## A wanted transverse speed of sound among crystals of four elements

The aim is to find, among 11 crystals of four elements, one with a transverse speed of sound of 3.24 km/s, to within 0.07 km/s. Candidates are calculated one after another with PET-MAD-S 1.6, using UPET. The volume per atom of each candidate is known from earlier calculations:

| candidate | volume per atom (Å³) |
|---|---|
| GaIn5SbP5 (P3m1) | 26.143 |
| In3Ag3BiSb (Pm) | 24.585 |
| AlGa5As3N3 (Pm) | 16.348 |
| GaBSbN (Pmn2_1) | 14.756 |
| InCuSn2P4 (I-4) | 23.443 |
| ZrWMo2N4 (P2/m) | 10.575 |
| AlGa2Sb2P (P3m1) | 26.151 |
| Mg2ZnCdS4 (Cm) | 22.529 |
| Mg2Cd2Te3Se (R3m) | 32.710 |
| SrLaAuSi3 (Amm2) | 22.985 |
| ZrHfNbN3 (Imm2) | 11.559 |

For crystals of four elements, earlier results suggest that volume per atom and transverse speed of sound move in opposite directions: a larger volume per atom usually means a lower transverse speed of sound. This is how the candidates are chosen. We start with Mg2Cd2Te3Se. Its transverse speed of sound comes out as 1.68 km/s. The result is too low. We move to a crystal with a smaller volume per atom, Mg2ZnCdS4 (22.529 Å³), which gives 2.55 km/s. Through the last two results a straight line suggests a volume per atom near 14.454 Å³. GaBSbN, at 14.756 Å³, is the nearest of the remaining candidates and gives 3.55 km/s. A linear estimate through the last two points gives a volume per atom of about 17.166 Å³. The remaining crystal closest to that is AlGa5As3N3, at 16.348 Å³. It comes out at 3.23 km/s. The result is within the tolerance. This is the crystal we were searching for.